Choosing pressure to set the mean nearest-neighbour distance of BaCaZr2O6 (P4/mmm)

Using PBEsol in VASP 6.6.1, I look for the pressure at which BaCaZr2O6 (P4/mmm) reaches a mean nearest-neighbour distance of 2.218 Å, within 0.002 Å. I can run calculations only at the following settings: 0, 2.5, 5 and 10 GPa.

The first run, at 0 GPa, gives 2.229 Å. So far the result is too high. Because pressure usually brings the atoms closer together, the next run used 5 GPa. It gives 2.208 Å. A straight line through the last two runs reaches the target at about 2.6 GPa. The nearest available setting is 2.5 GPa, which gives 2.218 Å. The value is close enough to 2.218 Å, so I end the search after three runs.